Search over share of Bi replaced by Sb for a target film height of Bi2TeSe2 (single layer)

At which share of Bi replaced by Sb does the film height of Bi2TeSe2 (single layer) come to 7.053 Å, to within 0.008 Å? Calculations with PET-MAD-S 1.6 in UPET are used to find out. Calculations are available only at the following settings: 0, 25, 50, 75 and 100 %.

The first run, at 75 %, gives 7.156 Å. Too high. With a single point the direction is undetermined, so 25 % is tried next and gives 7.212 Å. Direction incorrect. The next run at 100 %, on the other side, gives 7.058 Å. The deviation from the target is within the tolerance, which ends the search.